Which of 11 crystals of space group R3m that contain selenium has a density of 7.435 g/cm³, within 0.100 g/cm³? Candidates were calculated one at a time with PBEsol in VASP 6.6.1.

For all candidates the mean atomic mass was known in advance:

| candidate | mean atomic mass (u) |
|---|---|
| AuBiSeS | 129.25 |
| ZnCd4Te4Se | 110.44 |
| GePbTeSe | 121.60 |
| Mg2Zn3SeS4 | 45.20 |
| MgZn4Te2Se3 | 77.79 |
| YAgSeO | 72.94 |
| Cd4Hg4TeSe4S3 | 111.98 |
| Zn5SeS4 | 53.41 |
| BeHg3SeS3 | 98.24 |
| GaTlSeS | 96.28 |
| Cd4HgSe4S | 99.82 |

The candidates were ordered using earlier results for crystals of space group R3m that contain selenium: in those, a higher mean atomic mass mostly meant a higher density.

The calculation for BeHg3SeS3, taken first, gave 7.003 g/cm³. The result was too low. Next came ZnCd4Te4Se, with a higher mean atomic mass of 110.44 u, which gave 5.784 g/cm³. With ZnCd4Te4Se, the result moved away from the target despite its mean atomic mass. The rule of thumb did not hold here, and the search went on. Since the value fell short of the target, AuBiSeS, with its higher mean atomic mass of 129.25 u, was taken next, giving 9.721 g/cm³. A linear estimate from the last two results pointed to a mean atomic mass of about 118.33 u. The nearest remaining candidate was GePbTeSe (121.60 u), which gave 7.400 g/cm³. This one fell within the tolerance and was taken as the result of the search for 7.435 g/cm³.